A crystal with a maximum zone-centre phonon frequency without LO shift of 376.90 cm⁻¹ (tolerance 6.00 cm⁻¹) is sought among 12 crystals of four elements. Each candidate is calculated in turn, using rev-vdW-DF2 in CP2K 2026.2.

From earlier calculations, the mean nearest-neighbour distance is available for every candidate. These values are tabulated below.

```
candidate     structure  mean nearest-neighbour distance (Å)
Zn2AlAuTe4        I-42m                               2.6763
AlGaSbAs            R3m                               2.5440
BaPbAsI            Pmm2                               3.0629
Ba2TlPCl2         P-6m2                               3.2317
Zn2AlAgTe4        I-42m                               2.6792
PtSnSe2S2          P2/m                               2.4996
Ga3AuAs2Se2       P-4m2                               2.5062
ZnSnAsP            Pmm2                               2.4724
K2Ca2BrCl5         Cmmm                               2.8367
ScGeBiTe4           R3m                               2.9811
LiGaSeS      I2_12_12_1                               2.3811
InBSbN             P3m1                               1.9124
```

For crystals of four elements, a larger mean nearest-neighbour distance has mostly been found together with a lower maximum zone-centre phonon frequency without LO shift in earlier results. The next candidate was selected on this basis.

Starting with InBSbN, a maximum zone-centre phonon frequency without LO shift of 823.73 cm⁻¹ is obtained.

Since the result is too high, K2Ca2BrCl5 follows, its mean nearest-neighbour distance being larger at 2.8367 Å. It gives 286.83 cm⁻¹.

A straight line through the last two results puts the target at a mean nearest-neighbour distance of about 2.6816 Å. Of those left, Zn2AlAgTe4 comes nearest (2.6792 Å) and gives 294.95 cm⁻¹.

To raise the value, Ga3AuAs2Se2 is calculated (mean nearest-neighbour distance 2.5062 Å, smaller): 274.52 cm⁻¹.

Departure from the rule of thumb at Ga3AuAs2Se2: the result moved away from the target. More than the mean nearest-neighbour distance is involved. The search is continued. To raise the value, LiGaSeS is calculated (mean nearest-neighbour distance 2.3811 Å, smaller): 376.11 cm⁻¹.

With this result the search ends, since this crystal is the one being looked for.